Calculations at the PBEsol level in VASP 6.6.1 were used to locate the biaxial strain in the (010) plane at which B5P3N2 (Imm2) attains a volume per atom of 9.257 Å³, to within 0.020 Å³. Runs can be carried out only at 0, +1, +2 and +3 %, with no intermediate settings.

We began at 0 %, which yields 9.099 Å³.

It is known that stretching a crystal usually gives it more volume. As the value reached so far is too low, the search moves to the side this points to, where +1 % gives 9.256 Å³. This agrees with the target of 9.257 Å³ within the tolerance, and the search therefore ends here.